The thickness of a film with (110) faces that brings the electron affinity of MgO (rock salt) to 3.23 eV ± 0.03 eV is sought, using PBE+D3(BJ) in VASP 6.6.1. All structures had been relaxed with PBE before these calculations. Runs are possible only at 4.5, 10.5, 16.5 and 22.5 Å.

Starting at 16.5 Å gives 2.56 eV.

The first value was too low. A run at 22.5 Å, made to find the direction, gives 2.54 eV.

The last step went the wrong way. The next run, on the other side at 4.5 Å, gives 3.23 eV.

The target is met within the tolerance, which ends the search.